The biaxial strain in the (001) plane at which the density of In5As4P (I-4m2) equals 5.000 g/cm³, to within 0.009 g/cm³, is found by calculations in Quantum ESPRESSO 7.5 with PBE. Runs can be carried out at 0, +1.5, +3 and +4.5 % and at no other setting.

First run: +1.5 %, result 5.117 g/cm³. The current result is too high. It is known that stretching a crystal usually lowers its density. The search therefore moves to +4.5 %, which yields 4.996 g/cm³. The deviation from the target 5.000 g/cm³ is within the tolerance. The search ends here. By interpolation between the runs, 5.000 g/cm³ lies at about +4.40 %.